**Finding the strain along [0001] under uniaxial stress that gives ScTe (P6_3/mmc) the wanted volume per atom**

The question is at which strain along [0001] under uniaxial stress the volume per atom of ScTe (P6_3/mmc) reaches 24.491 Å³, within 0.006 Å³. We answer it with PBEsol calculations in VASP. The set of possible runs is limited to 0, +1, +2 and +3 %.

Starting at 0 %, the result is 24.408 Å³. The value so far is too low. We know that stretching a crystal usually gives it more volume, so the next setting should lie on the side that corrects this. That points to +2 %, which gives 24.493 Å³. So the result falls within the tolerance, and the search is finished after two runs.